This search goes through 13 crystals of space group I4/mmm to find one with a maximum zone-centre phonon frequency without LO shift of 591.9 cm⁻¹, within 20.0 cm⁻¹. The maximum zone-centre phonon frequency without LO shift is calculated with PET-OMAD-S in UPET, one candidate at a time. The table below collects the bulk modulus for all candidates, known from earlier calculations.

\begin{tabular}{lr}
\hline
candidate & bulk modulus (GPa) \\
\hline
ZrTi2C3 & 236.2 \\
TiMo2 & 191.0 \\
ZrTi2CN2 & 245.8 \\
Ta4VC5 & 299.2 \\
CaRh2Ge2 & 109.4 \\
TaMo2 & 234.7 \\
SrCd2Ge2 & 49.6 \\
BaZn2Si2 & 66.3 \\
ZrPt2Si2 & 187.2 \\
BaLi2Ga2 & 26.6 \\
HfTi2N3 & 248.8 \\
W2Mo & 284.5 \\
TaNb2C3 & 287.1 \\
\hline
\end{tabular}

For crystals of space group I4/mmm, earlier results show a common pattern: when the bulk modulus is higher, the maximum zone-centre phonon frequency without LO shift is mostly higher as well. Let's use that to pick candidates. First on the list is ZrPt2Si2, which gives a maximum zone-centre phonon frequency without LO shift of 565.8 cm⁻¹. That falls short, so the next candidate is TiMo2, with a higher bulk modulus of 191.0 GPa. Its result is 275.1 cm⁻¹. The result for TiMo2 moved away from the target, against the rule of thumb. So bulk modulus is not all that counts, and the search continues. Because the result is too low, we choose Ta4VC5, whose bulk modulus of 299.2 GPa is higher. Its result is 792.5 cm⁻¹. Next, we draw a straight line through the last two results. It meets the target near a bulk modulus of 257.3 GPa, so we take HfTi2N3, the closest remaining candidate at 248.8 GPa, and get 599.4 cm⁻¹. That value is close enough to the target of 591.9 cm⁻¹, and this crystal is the one the search was after. It took four runs.